From a set of 9 point defects in crystals that contain nitrogen, a crystal with a defect formation energy of 1.6 eV, within 0.2 eV, is to be found. For this, PBE calculations in Quantum ESPRESSO 7.5 are carried out on one candidate after another. Earlier calculations provide the maximum shift of a host atom for every candidate. These values are given in the following table.

```
candidate,crystal structure,defect,max. shift of a host atom (Å)
Zr3N4,Fd-3m,"N vacancy, cell of 27 atoms",0.113
ZrN,I4/mmm,"H interstitial, −3% biaxial strain in the (001) plane, cell of 33 atoms",0.133
Si3N4,I-43d,"Si-on-N antisite, cell of 28 atoms",0.327
TiNb2Mo2N5,P3m1,"Ti-on-Mo antisite (site 1 of 2), cell of 40 atoms",0.017
Sc2Al3In3N8,Cmm2,"In-on-Al antisite (site 1 of 2), cell of 32 atoms",0.214
YSc2InN4,I-4m2,"In vacancy, cell of 31 atoms",0.115
Ti2AlN,P6_3/mmc,"C interstitial, cell of 33 atoms",0.179
Li16Nb2N8O,R-3,"Li interstitial, cell of 28 atoms",0.184
WMoN2,P3m1,"Mo-on-W antisite (site 1 of 2), −2% biaxial strain in the (0001) plane, cell of 32 atoms",0.013
```

Earlier results show a trend for point defects in crystals that contain nitrogen: those with a larger maximum shift of a host atom mostly have a higher defect formation energy. Candidates are chosen with this in mind.

The first crystal taken up is the In-on-Al antisite in Sc2Al3In3N8, and its defect formation energy is found to be 2.8 eV. Because the result lies above the target, the choice falls on a crystal with a smaller maximum shift of a host atom, namely the C interstitial in Ti2AlN (0.179 Å). The calculated value is 1.5 eV. The result matches the target of 1.6 eV within the tolerance, so this crystal is the one sought, found after two runs.